For HfSnTe2Se2 (C2), the strain along [100] under uniaxial stress is varied until the transverse strain comes to 0.20 % within 0.02 %. Method: r2SCAN, program: VASP 6.6.1. Runs are possible only at the following settings: -1.5, -0.75, +0.75 and +1.5 %.

At +0.75 %, −0.14 % is obtained. The value so far is too low. Since a crystal that is stretched in one direction usually shrinks across it, the next setting was taken on the side this indicates: −1.5 %, which gave 0.25 %.

Bracketed by −1.5 % and +0.75 %, the target is next sought at −0.75 %: 0.13 %. The results for the neighbouring settings −1.5 % and −0.75 % enclose the target of 0.20 %, but neither lies within the tolerance, so no suitable setting was found. The nearer of the two is −1.5 %, which gave 0.25 %. Interpolating linearly, the target is reached at about −1.19 %.

All runs described above are listed below in the order in which they were carried out.

<table>
<tr><th>strain (%)</th><th>transverse strain (%)</th></tr>
<tr><td>0.75</td><td>−0.14</td></tr>
<tr><td>−1.5</td><td>0.25</td></tr>
<tr><td>−0.75</td><td>0.13</td></tr>
</table>